Which of 17 crystals of two elements has a bulk modulus of 200.5 GPa, within 7.0 GPa? The bulk modulus is calculated for one candidate at a time, with PBEsol in the unnamed code. Values of the mean nearest-neighbour distance from earlier calculations are given below for all candidates.

```
candidate    structure  mean nearest-neighbour distance (Å)
IrPb         NiAs type                                 2.77
Al7Ir             Cmmm                                 2.73
Lu4O             Pm-3m                                 2.56
ZnTe               R3m                                 2.62
Bi2Se3           P-3m1                                 2.89
ZrTa              Cmmm                                 2.91
Al5Co           I4/mcm                                 2.49
TaCo3       Cu3Au type                                 2.54
V7Fe            I4/mmm                                 2.51
Al2Ir            P-62m                                 2.57
Al3Co2           P-3m1                                 2.40
Fe3Si            Pm-3n                                 2.29
LuNi2      cubic Laves                                 2.60
RhSb3             Im-3                                 2.61
Th5Sn3        P6_3/mcm                                 3.19
Al3Sn             C2/m                                 2.86
AlAu              R-3m                                 2.69
```

Earlier results for crystals of two elements show that those with a larger mean nearest-neighbour distance mostly have a lower bulk modulus. This was used to guide the choice of candidates. The first candidate is Al5Co, and its bulk modulus comes out as 107.7 GPa. A crystal with a smaller mean nearest-neighbour distance is required, as the last value is too low. Fe3Si, whose mean nearest-neighbour distance is 2.29 Å, yields 200.5 GPa. The target 200.5 GPa is thereby met, so this crystal was taken as the one looked for.